The task is to identify which of 8 point defects in crystals that contain lanthanum has a defect formation energy of 7.24 eV, within 0.40 eV. The defect formation energy is calculated for one candidate at a time with SevenNet-0 in SevenNet.

The candidates and their outward shift of the neighbours, as obtained in earlier calculations, are listed in the table below.

| candidate | crystal structure | defect | mean outward shift of neighbours (Å) |
|---|---|---|---|
| La2CuAgSb4 | P-4m2 | Ag-on-Sb antisite (site 2 of 3), cell of 32 atoms | −0.03 |
| La2BiTe | I4_1/amd | Bi-on-Te antisite, cell of 32 atoms | 0.00 |
| LaLuO3 | P-3m1 | Lu vacancy, cell of 29 atoms | 0.31 |
| La2Ti2O7 | Cmc2_1 | La vacancy (7-fold site), cell of 43 atoms | 0.16 |
| La2O3 | P-3m1 | La vacancy, cell of 29 atoms | 0.38 |
| LaInO | P4/nmm | In-on-La antisite, cell of 24 atoms | 0.18 |
| LaGaO3 | Imma | La vacancy, cell of 29 atoms | 0.29 |
| LaYAl2O6 | R32 | O vacancy (5-fold site), cell of 39 atoms | 0.01 |

Earlier results for point defects in crystals that contain lanthanum show that those with a larger outward shift of the neighbours mostly have a higher defect formation energy. This guides the choice of the next candidate.

A first calculation, for the Lu vacancy in LaLuO3, gives 12.02 eV. The result lies above the target, so the La vacancy in La2Ti2O7 is taken next because of its smaller outward shift of the neighbours of 0.16 Å. It gives 11.90 eV. With the result too high, a candidate with a smaller outward shift of the neighbours is selected, namely the Bi-on-Te antisite in La2BiTe at 0.00 Å. It yields 1.14 eV. Since the result falls short of the target, the next candidate should have a larger outward shift of the neighbours. This is the O vacancy in LaYAl2O6 (0.01 Å), which gives 7.52 eV. This is the crystal that was sought, and the search ends.